Which of 12 crystals that contain palladium has an elastic constant C44 of 107 GPa, within 3 GPa? To find out, the elastic constant C44 is calculated with PBEsol in SIESTA, one candidate at a time. Earlier calculations supply one number per candidate, the formation energy:

| candidate | structure | formation energy (eV/atom) |
|---|---|---|
| PdTe | NiAs type | −0.35 |
| ZnPdPb2O6 | R3 | −0.91 |
| CoPdSeO | R3m | −0.37 |
| K2PdF6 | Fm-3m | −2.25 |
| In2Pd | antifluorite | −0.39 |
| NiPd3 | Cu3Au type | 0.04 |
| Cd3Pd | Cu3Au type | −0.23 |
| Li2Zn4PdPt | R-3m | −0.54 |
| AlPd | CsCl type | −0.88 |
| AgPd2Sn | P4/mmm | −0.31 |
| Au3Pd | Cu3Au type | −0.06 |
| Li2AlPd | F-43m | −0.51 |

Among crystals that contain palladium, a higher formation energy has mostly gone with a higher elastic constant C44 in earlier results, and the search uses this to pick candidates. The first candidate is In2Pd, with an elastic constant C44 of 29 GPa. The result is too low. Aiming higher, we pick a candidate with a higher formation energy, namely NiPd3 with 0.04 eV/atom, and obtain 109 GPa. This is the crystal the search was looking for, found after two runs.